### Selecting from crystals that contain zinc a crystal of given minimum direct gap

There are 9 crystals that contain zinc to choose from, and the aim is a minimum direct gap of 5.01 eV, within 0.10 eV. Each candidate's minimum direct gap is computed separately at the PBE0@PBE level in GPAW. The calculations start from structures that had been relaxed with PBE. The table below gives the mean atomic mass of each candidate, which is known in advance.

| candidate | structure | mean atomic mass (u) |
|---|---|---|
| ZnGeO3 | Ibam | 37.20 |
| MgZn6O7 | Cm | 37.76 |
| Mg5ZnO6 | C2/m | 23.57 |
| SrZnPF | P4/nmm | 50.74 |
| MgZnO2 | R-3m | 30.42 |
| ZnS | wurtzite | 48.72 |
| MgZn2CdO4 | Amm2 | 41.43 |
| Zn3BeTe4 | Cm | 89.44 |
| Zn5CdSe6 | P3m1 | 76.09 |

Among crystals that contain zinc, a higher mean atomic mass has generally gone together with a smaller minimum direct gap in earlier results. The search makes use of this.

The first candidate is MgZnO2, whose minimum direct gap comes out at 5.26 eV. The value lies above the target, and ZnGeO3, whose mean atomic mass of 37.20 u is higher, is tried next. The result is 4.96 eV. The result agrees with the target of 5.01 eV to within the tolerance, so this crystal is the one required.